Tuning the strain normal to the plane of LaYHf2O7 (Imma) by biaxial strain in the (100) plane

To pin down the biaxial strain in the (100) plane at which LaYHf2O7 (Imma) had a strain normal to the plane of 0.779 %, within 0.080 %, a series of SevenNet-l3i5 runs was made in SevenNet 0.13.0. Only a fixed set of settings was available for the simulations: -1, -0.5, +0.5 and +1 %.

A first calculation at +0.5 % yielded −0.384 %.

The value so far was too low. Since a crystal that is stretched in a plane usually gets thinner across it, the next run used −0.5 %, which gave 0.408 %.

According to a linear estimate from the last two points, the target lay at about −0.97 %. The run at −1 %, the nearest setting, gave 0.822 %.

This matched 0.779 % closely enough, and the search was complete.